# Adjusting biaxial strain in the (0001) plane to reach a target mean nearest-neighbour distance in SiC (P6_3mc)

This section reports on a search for the biaxial strain in the (0001) plane at which SiC (P6_3mc) attains a mean nearest-neighbour distance of 1.8965 Å, with a tolerance of 0.0005 Å. All runs use Tersoff in LAMMPS 22 Jul 2025. Only the settings 0, +1, +2 and +3 % are open to calculation in the present work.

The initial run was made at 0 % and produced 1.8876 Å. The value obtained so far is too low. Since stretching a crystal usually moves its atoms apart, the next run was made at +2 %, which gives 1.8938 Å. On a straight-line estimate through the last two results, the target lies at about +2.9 %. The next run was therefore made at +3 %, the nearest possible setting, and gave 1.8966 Å. This value agrees with the target of 1.8965 Å within the tolerance, and the search ends here.